Search over biaxial strain in the (001) plane for a target volume per atom of ZnCo6GeC2 (P4/mmm)

This search looks for the biaxial strain in the (001) plane that gives ZnCo6GeC2 (P4/mmm) a volume per atom of 9.750 Å³, within 0.020 Å³. All runs use LDA in the unnamed plane-wave code. The choice is limited to -1.6, -0.8, 0, +0.8 and +1.6 %. Runs at other settings are not possible.

Starting point: -1.6 %. Result: 9.550 Å³. The result is too low. From physics, stretching a crystal usually gives it more volume. That points to -0.8 % as the next setting. -0.8 % gives 9.646 Å³. By a straight line through the last two results, the target lies near +0.07 %. 0 % is the closest setting available. It yields 9.746 Å³. This is within the tolerance. The search ends here.